## On the biaxial strain in the (0001) plane required for a given strain normal to the plane of ZrNbN2 (P-6m2)

For ZrNbN2 (P-6m2), the biaxial strain in the (0001) plane is sought at which the strain normal to the plane equals -0.40 % within a tolerance of 0.05 %. The calculations are done with r2SCAN in VASP 6.6.1. Runs are possible at -1, -0.5, +0.5 and +1 %, and at no intermediate or other setting.

The search begins at +1 %, where the result is -0.52 %. With the value too low, the choice of the next setting follows from physics: a crystal that is stretched in a plane usually gets thinner across it. The run at -0.5 % gives 0.24 %. The runs at -0.5 % and +1 % lie on either side of the target. The next run, at +0.5 %, gives -0.26 %. Since +0.5 % and +1 % are adjacent settings whose results enclose the target of -0.40 %, and neither lies within the tolerance, no suitable setting exists. The best available is +1 %, giving -0.52 %. A linear estimate between the two results puts the target at about +0.77 %.